**A search among crystals that contain oxygen for a chosen volume per atom**

My question here is which of 11 crystals that contain oxygen reaches a volume per atom of 11.04 Å³, with a tolerance of 0.30 Å³. I answered it by calculating candidates one after another with PBE+D3(BJ) in VASP 6.6.1.

The candidates and their known mean atomic masses are as follows.

```
candidate          mean atomic mass (u)
Ta3Au2AsO13 (Cm)                   64.2
Nb2O5 (C2)                         38.0
KSrHfNbO6 (F-43m)                  49.4
BPO4 (I-4)                         17.6
SnO (Pmn2_1)                       67.4
P2Se2O (I4/mmm)                    47.2
LiPb4O8 (P-4)                      74.1
Ga2O3 (P-3m1)                      37.5
IrO2 (rutile)                      74.7
CoO (R-3m)                         37.5
In2O3 (Ia-3)                       55.5
```

For crystals that contain oxygen, previous results indicate that the volume per atom is mostly larger when the mean atomic mass is higher. This tells me which candidate to take next. A first calculation, for LiPb4O8, gives 14.24 Å³. Too high. The next choice is therefore In2O3, with a lower mean atomic mass of 55.5 u. Its result is 13.40 Å³. Since the value exceeds the target, the next candidate should have a lower mean atomic mass. I chose Nb2O5 (38.0 u) and obtained 11.14 Å³. That matches the target of 11.04 Å³, and the search among the crystals is complete.